At which share of B replaced by Al does the electron affinity of BN (single layer) come to 1.25 eV, within 0.06 eV? Calculations with PBE in Quantum ESPRESSO 7.5 answer the question. A run is possible at 0, 25, 50, 75 and 100 %, and at no setting in between or beyond.

At 50 %, the first calculation yields 1.96 eV. The result exceeds the target. To learn which way to move, we add a run at 75 % and get 2.39 eV. Drawing a straight line through the last two results, we expect the target at about 9 %. The run at 0 %, the nearest option, yields 1.21 eV. This lies within the tolerance, so the search stops.